# Selecting from crystals of three elements by density

The target is a density of 9.376 g/cm³, within 0.300 g/cm³, among 10 crystals of three elements. Each candidate is calculated separately with PBEsol in GPAW 26.7.0. The mean atomic mass of each candidate is already known:

| candidate | mean atomic mass (u) |
|---|---|
| RbKS3 (Cmc2_1) | 44.15 |
| PdRuMo2 (P4/mmm) | 99.85 |
| MoPbO3 (cubic perovskite) | 70.23 |
| Cr2FeS4 (spinel) | 41.15 |
| Ta2NbC3 (C2/m) | 81.81 |
| Al2RhIr (P4/mmm) | 87.27 |
| MgGeO3 (R-3) | 28.99 |
| WMoO6 (Cmcm) | 46.97 |
| GaTlTe2 (P4/mmm) | 132.33 |
| Al2B3As5 (Cm) | 46.10 |

In earlier results for crystals of three elements, mean atomic mass and density mostly rise together, a higher mean atomic mass coming with a higher density. The next candidate is chosen accordingly.

The first candidate is Al2RhIr, with a density of 10.871 g/cm³. The value is too high, so MoPbO3 is tried next for its lower mean atomic mass of 70.23 u. It gives 9.318 g/cm³. That meets the target of 9.376 g/cm³, and the search stops after two runs.